## Screening crystals that contain copper for a target elastic constant C12

I have 14 crystals that contain copper to choose from, and I want one with an elastic constant C12 of 25.7 GPa within 4.0 GPa. I compute the elastic constant C12 for one candidate at a time, with PET-OMat-S in UPET.

Before choosing, I collected the formation energy of each candidate from earlier calculations, as shown in the following table.

```
candidate,structure,formation energy (eV/atom)
CoNiCuMo,I-4m2,0.115
Ni2Cu3AgSn2,R3m,0.012
GaCu2Ag,F-43m,0.025
CuSbTe2,R3m,0.069
BaCoCuAs2,I-4m2,-0.503
CoNiCu,I4mm,0.060
AlCu2Ag,P-3m1,-0.018
CoCu2,CdI2 type,0.097
NiCu2Ag,R-3m,0.124
CoCuSn2,P-6m2,-0.017
Al2CuAg,R3m,-0.042
InCo3NiCu3,P-6m2,0.168
Ta2CoCuSn2,P3m1,0.055
Co2NiCu,P3m1,0.038
```

For crystals that contain copper, the elastic constant C12 is mostly higher where the formation energy is higher, according to earlier results. This guided my choice. First I calculated GaCu2Ag, and the elastic constant C12 is 107.1 GPa. The value is above the target. I therefore chose Al2CuAg, with its lower formation energy of −0.042 eV/atom, and got 78.9 GPa. Above target, so the next candidate is BaCoCuAs2, with a lower formation energy of −0.503 eV/atom. It gives 24.9 GPa. I therefore ended the search here, since this is the crystal I set out to find.